Among 9 crystals with the spinel structure, we looked for a crystal with a mean nearest-neighbour distance of 2.0936 Å, within 0.0040 Å. Each candidate was calculated separately with PW91 in VASP.

The table below gives the mean atomic mass of every candidate, which was known beforehand.

```
candidate  mean atomic mass (u)
Zn2SnO4                    44.8
MgGa2O4                    32.5
MnCr2O4                    31.8
MgIn2O4                    45.4
MgAl2O4                    20.3
In2CdO4                    58.0
MgSc2O4                    25.5
VCr2O4                     31.3
Mg2SnO4                    33.0
```

We used a trend seen in earlier results for crystals with the spinel structure: a higher mean atomic mass mostly went with a larger mean nearest-neighbour distance. We started with MgGa2O4, which gave 1.9991 Å. The result was below the target, and we moved to a higher mean atomic mass with MgIn2O4 (45.4 u), which gave 2.0944 Å. This was the crystal we had been looking for, and the search ended there.